### Matching a required density within crystals of three elements

I want to find which of the 14 crystals of three elements reaches a density of 5.710 g/cm³, within 0.200 g/cm³. To answer this I calculate one candidate at a time with PBE+D3(BJ) in VASP.

For each candidate I already have the mean atomic mass:

| candidate | structure | mean atomic mass (u) |
|---|---|---|
| NbMoS4 | Pmmn | 52.8 |
| Hg5Te3Se2 | R3m | 154.4 |
| MgGeO2 | P4mm | 32.2 |
| CaHg2P2 | I4/mmm | 100.6 |
| HgSiO3 | C2/m | 55.3 |
| TaPtSe4 | C2/c | 115.3 |
| TiMoSe4 | Pmma | 76.6 |
| NaGaSe2 | P-6m2 | 62.7 |
| TaSbC2 | P3m1 | 81.7 |
| AlIn2N3 | P-6m2 | 49.8 |
| GeSb2O5 | Imm2 | 49.5 |
| Ta4RuS8 | P-3m1 | 83.2 |
| In2TeSe | Cm | 109.1 |
| TaNb3Te8 | P2/m | 123.4 |

For crystals of three elements, earlier results link a higher mean atomic mass to a higher density in most cases. That guided which candidate I took.

I began with Hg5Te3Se2. Its density comes out as 7.804 g/cm³. That is too high, so the next candidate should have a lower mean atomic mass. I chose TaPtSe4, whose mean atomic mass is 115.3 u. It gives 8.950 g/cm³. Contrary to the rule, TaPtSe4 ends up further from the target. Mean atomic mass does not decide everything, and the search goes on. Since the result is above the target, I picked a crystal with a lower mean atomic mass: AlIn2N3, at 49.8 u. It gives 4.566 g/cm³. From the last two runs, a straight line reaches the target at a mean atomic mass of about 66.9 u. I took NaGaSe2 (62.7 u), the nearest one left, and got 3.879 g/cm³. The rule of thumb fails for NaGaSe2, whose result is further from the target. I note that mean atomic mass is not decisive and go on. Since the result is below the target, I picked a crystal with a higher mean atomic mass: In2TeSe, at 109.1 u. It gives 5.590 g/cm³. The result meets the target value 5.710 g/cm³, so this is the crystal I was looking for.